Screening crystals that contain silicon for a target minimum direct gap

The task is to find, among 10 crystals that contain silicon, one with a minimum direct gap of 5.1 eV, within 0.2 eV. Candidates are calculated one after another with r2SCAN in the unnamed plane-wave code. The table below gives the mean nearest-neighbour distance for each candidate, taken from earlier calculations.

| candidate | mean nearest-neighbour distance (Å) |
|---|---|
| SnSiO4 (C222_1) | 1.68 |
| Si7Ge (Amm2) | 2.36 |
| Al2Ga2SiO8 (C2/m) | 1.77 |
| Mg8SiGe2Sn (I4/mmm) | 2.77 |
| SiGeO4 (F-43m) | 1.62 |
| Y2CdSiO6 (R-3) | 1.93 |
| Sc2Si2O7 (P2_1/m) | 1.69 |
| Li2HgSiSe4 (I-42m) | 2.39 |
| SiGe (C2/m) | 2.38 |
| CdCu2SiTe4 (I-42m) | 2.60 |

We can use a trend from earlier results for crystals that contain silicon: those with a larger mean nearest-neighbour distance mostly show a smaller minimum direct gap.

We start with Mg8SiGe2Sn, which gives 0.4 eV.

The result lies below the target, so we pick Al2Ga2SiO8, whose mean nearest-neighbour distance of 1.77 Å is smaller. Its result is 4.5 eV.

A linear estimate from the last two results places the target near a mean nearest-neighbour distance of 1.62 Å. The nearest remaining candidate is SiGeO4 (1.62 Å), which yields 5.1 eV.

The result is within the tolerance, so this is the crystal we were looking for.